# Finding the biaxial strain in its plane at which ZrTiTe4 (single layer) has a given work function

Exercise: at which biaxial strain in its plane does the work function of ZrTiTe4 (single layer) reach 4.97 eV, within 0.01 eV? We answer this with calculations using PBEsol in GPAW. Only the following settings can be computed: -3, -1.5, 0, +1.5 and +3 %.

We start at 0 %. The result is 4.92 eV.

The value is below the target. We do not yet know the direction. A second run at +1.5 % gives 4.95 eV.

The last two runs define a straight line. On it, the target lies at roughly +2.5 %. The closest setting we can use is +3 %, which gives 4.98 eV.

That is within the tolerance, and no further run is needed.